The effective hole mass of 11 crystals that contain selenium is calculated one candidate at a time, with PBE in CP2K, until one reaches 0.38 mₑ within 0.04 mₑ. For each candidate, the band gap from earlier calculations is:

| candidate | band gap (eV) |
|---|---|
| AlAgTeSe (Cc) | 1.04 |
| Zn4TeSeS2 (Pm) | 0.80 |
| AlCuSeS (Cc) | 1.10 |
| RbKLa2Se4 (C2/m) | 2.14 |
| Sc2BiSbTe4Se2 (Pm) | 0.41 |
| Pb6TeSe5 (P3m1) | 0.83 |
| GeSnSe4 (I-4) | 1.42 |
| Pb6Te2Se3S (Cm) | 0.34 |
| Na3YMgSe4 (P-43m) | 2.02 |
| Hf3TiSe8 (Pmm2) | 0.30 |
| Rb2Se5 (P2_12_12_1) | 1.01 |

Within crystals that contain selenium, earlier results show band gap and effective hole mass mostly rising together, a larger band gap with a larger effective hole mass. This guides the search. Starting with AlCuSeS gives an effective hole mass of 0.49 mₑ. Too high. Next is a crystal with a smaller band gap: Rb2Se5, at 1.01 eV. It gives 1.52 mₑ. The rule of thumb fails for Rb2Se5, whose result lies further from the target. The band gap is not the only factor. Since the value is too high, a crystal with a smaller band gap is chosen next. This is Hf3TiSe8, with 0.30 eV, and it gives 0.27 mₑ. The last two results, joined by a straight line, suggest a band gap of about 0.36 eV. The nearest candidate still available is Pb6Te2Se3S at 0.34 eV. It gives 0.38 mₑ. That is close enough to the target, and this crystal is the one looked for.